The question for this part of the work was at what thickness of a film with (100) faces the mean nearest-neighbour distance of TiW (Cmmm) comes to 2.619 Å, within 0.002 Å. We answered it with PBEsol calculations in the unnamed plane-wave code. The calculations could only be carried out at 4.7, 6.3, 7.8 and 9.4 Å, so the answer has to be read from these settings.

A first run at 9.4 Å yielded 2.648 Å. After the first run, made at an extreme of the range, came out too high, the direction of the search was fixed, and the following run at 7.8 Å produced 2.623 Å. The direction was right but the step was too small, so the following run went further, to 4.7 Å, where we found 2.606 Å. The target therefore lies between the results at 4.7 Å and 7.8 Å, so we ran next at 6.3 Å, which lies between them, and obtained 2.619 Å. The result matches the target of 2.619 Å within the tolerance, and with four runs made the search was finished.

The following table gathers the runs covered so far and keeps them in the order in which they were done.

```
thickness (Å)  mean nearest-neighbour distance (Å)
9.4                                          2.648
7.8                                          2.623
4.7                                          2.606
6.3                                          2.619
```